Which of the crystals that contain copper has the wanted formation energy

This section describes a search among 15 crystals that contain copper for a formation energy of −2.513 eV/atom, allowing 0.060 eV/atom. Candidates are calculated one at a time with SevenNet-l3i5 in SevenNet.

The following table gives the mean nearest-neighbour distance for each candidate. All values come from earlier calculations.

```
candidate           mean nearest-neighbour distance (Å)
FeCu3 (P4/mmm)                                     2.50
InCuSn (P3m1)                                      2.76
NiCu4Ag (Pm)                                       2.52
CuIr (Cmmm)                                        2.62
Al5Ni2Cu2Pt (P3m1)                                 2.43
NaCuRe2O8 (I-4)                                    1.83
Cu5Pt (P-3m1)                                      2.56
CuSnO2 (P4/nmm)                                    2.12
CuAuSn8 (C222)                                     2.83
MnCu3 (Cu3Au type)                                 2.61
Cu3Ag2Se4 (P-43m)                                  2.53
Cu2SnS3 (Cm)                                       2.32
Cu2Te (C2/c)                                       2.50
SrLaCuBO5 (P4bm)                                   1.85
NiCuPd2Sn4 (C2/m)                                  2.61
```

To guide the choice, we rely on earlier results for crystals that contain copper: in these, a larger mean nearest-neighbour distance is mostly found together with a higher formation energy. The search opens with Cu2SnS3, which gives −0.290 eV/atom. Too high. Following the rule of thumb, we move to a smaller mean nearest-neighbour distance and calculate SrLaCuBO5 (1.85 Å), which gives −2.478 eV/atom. This is close enough to the target of −2.513 eV/atom, so this is the crystal we set out to find.